The task was to find the pressure at which the volume per atom of Ba2LaSbO6 (C2/m) reached 15.318 Å³, within 0.070 Å³. This was determined with PW91 calculations in SIESTA 5.4.2. The calculations could be set up at 0, 3, 6 and 12 GPa and at no other settings.

At 0 GPa, the initial run yielded 16.751 Å³. Because pressure lowers the volume per atom, and because the value so far was too high, the search continued with 3 GPa. This run gave 16.340 Å³. A linear estimate from the last two results put the target at about 10.5 GPa. The run was made at 12 GPa, the closest setting, and gave 15.346 Å³. This was within the tolerance, and the search ended after three runs.